## Which of the films with (11-20) faces has the wanted surface energy

The question is which of 15 films with (11-20) faces has a surface energy of 1.249 J/m² to within 0.070 J/m². The surface energy is obtained candidate by candidate from PET-OMat-S calculations in UPET.

Earlier calculations provide the mean nearest-neighbour distance for each of the candidates, which we collect in the table below.

| candidate | crystal structure | film | mean nearest-neighbour distance (Å) |
|---|---|---|---|
| TaAgO3(11-20) | R-3c | 10.9 Å | 2.004 |
| Ta2Nb2CN3(11-20) | P3m1 | 7.5 Å | 2.137 |
| Ge3C(11-20) | P-6m2 | 5.4 Å | 2.114 |
| CoCu(11-20) | WC type | 6.2 Å | 2.378 |
| Ba3NaN(11-20) | P6_3/mmc | 16.7 Å | 3.029 |
| In5As2P3(11-20) | R3m | 8.4 Å | 2.580 |
| Y3In2N5(11-20) | R-3m | 5.2 Å | 2.215 |
| Si3Ge2C(11-20) | P3m1 | 7.3 Å | 2.151 |
| LiGaTe2(11-20) | R3m | 4.3 Å | 2.577 |
| TiAs(11-20) | P6_3/mmc | 9.1 Å | 2.495 |
| Al3InN4(11-20) | P3m1 | 8.0 Å | 1.888 |
| WO3(11-20) | P6/mmm | 12.3 Å | 1.933 |
| MgCd3Te4(11-20) | R3m | 11.5 Å | 2.811 |
| TaW2N3(11-20) | P-6m2 | 8.7 Å | 2.126 |
| InHg(11-20) | R-3m | 7.4 Å | 3.108 |

Among films with (11-20) faces, a larger mean nearest-neighbour distance has mostly gone together with a lower surface energy in earlier results. This trend, which we apply only within films with (11-20) faces, guides our choice.

For the first candidate, Ge3C(11-20), the calculation gives 0.227 J/m². That is too low, so the next candidate should have a smaller mean nearest-neighbour distance: Al3InN4(11-20), with 1.888 Å, which gives 1.631 J/m². A linear estimate based on the last two results gives a mean nearest-neighbour distance of about 1.949 Å, and WO3(11-20), with 1.933 Å, is closest among the remaining candidates. Its result is 1.254 J/m². We have therefore found the crystal in question and can stop here.